Which of 10 crystals that contain sodium has an elastic constant C11 of 121.7 GPa, within 10.0 GPa? The elastic constant C11 is calculated with MACE-MPA-0 in MACE 0.3.16 for one candidate at a time. The table below summarises the formation energy of the candidates, known from earlier calculations.

| candidate | formation energy (eV/atom) |
|---|---|
| Na3AgO2 (R-3m) | −0.95 |
| NaLaTi2O6 (Fm-3m) | −3.16 |
| NaPb3 (Cu3Au type) | −0.12 |
| Na3CuI4 (P-43m) | −1.06 |
| Ba2NaBrO6 (Fm-3m) | −1.49 |
| Na4Tl2SeC (R-3m) | 0.15 |
| Na2SnBiAsS6 (P3) | −0.55 |
| NaNbO3 (cubic perovskite) | −2.56 |
| Na2NbBiO6 (R3) | −1.93 |
| NaLaRu2O6 (P4/mmm) | −1.80 |

Earlier results for crystals that contain sodium show that those with a higher formation energy mostly have a lower elastic constant C11, which guides the choice among these candidates.

The first candidate is Na4Tl2SeC, and its elastic constant C11 comes out as 31.0 GPa.

That is too low, so a crystal with a lower formation energy comes next: Na2SnBiAsS6, whose formation energy is −0.55 eV/atom. It gives 59.8 GPa.

On a straight line through the two latest results, the target lies near a formation energy of −2.05 eV/atom. Among the remaining candidates, Na2NbBiO6 (−1.93 eV/atom) is closest and yields 153.9 GPa.

Linear estimation from the last two results suggests a formation energy of about −1.46 eV/atom. Nearest among those left is Ba2NaBrO6, with −1.49 eV/atom, which gives 119.5 GPa.

Since this is within the tolerance of the target value, this crystal is the one that was looked for, found after four runs.